The question is at which biaxial strain in the (001) plane the mean nearest-neighbour distance of In4CuAuSn4 (C2) reaches 2.808 Å, to within 0.001 Å. Calculations with UPET 0.3.1 at the PET-OMat-S level are used to answer it. Calculations are, however, available only at -0.75, 0, +0.75 and +1.5 %, so the answer must be drawn from these settings alone.

A first calculation at 0 % produces 2.802 Å. It is known that stretching a crystal usually moves its atoms apart. As the result obtained so far is too low, the search moves accordingly to +1.5 %, where the value is 2.814 Å. Taking the last two results to lie on a straight line gives an estimate of about +0.75 %, and the run is made at the nearest available setting, +0.75 %. It gives 2.808 Å. As this is within the tolerance of the target, the search is complete, having required three runs in all.